## Identifying a crystal with a given mean nearest-neighbour distance among crystals of space group R3m

For 11 crystals of space group R3m, the mean nearest-neighbour distance is computed candidate by candidate with PBEsol in VASP 6.6.1 until one reaches 2.409 Å within 0.030 Å.

Known values of mean atomic mass for all candidates are as follows.

```
candidate    mean atomic mass (u)
Cd2Pb2TeS3                 107.88
Si4Ge5Pb                    68.27
LuYPCl                      82.58
Si7C                        26.08
In7Sb6As                   114.94
Zn3BeSe4                    65.13
NaLiTa3MnO8                 53.98
Zn2Hg2SeS3                  88.39
TaSiC2                      58.26
ScTiO3                      28.16
NbSbF                       77.89
```

The selection is guided by earlier results for crystals of space group R3m: in these, mean atomic mass and mean nearest-neighbour distance mostly increase together. For TaSiC2, the first candidate, the calculated mean nearest-neighbour distance is 1.956 Å. The result is too low. Next is a crystal with a higher mean atomic mass: Cd2Pb2TeS3, with 107.88 u. It gives 2.679 Å. From a linear fit to the last two results, the target corresponds to a mean atomic mass near 89.35 u. Zn2Hg2SeS3, at 88.39 u, is calculated next: 2.427 Å. This crystal meets the criterion. The search ends after three runs.